Using PBEsol in VASP, runs at several settings of the biaxial strain in the (0001) plane are made until the mean nearest-neighbour distance of BaHfN2 (R3m) lies within 0.001 Å of 2.124 Å. The available settings are limited to -2.4, -1.2, 0, +1.2 and +2.4 %.

A first calculation at 0 % gives 2.130 Å. The value so far is too high. Since stretching a crystal usually moves its atoms apart, the next setting is -1.2 %, which gives 2.124 Å. This meets the target of 2.124 Å within the tolerance, and no further runs are needed.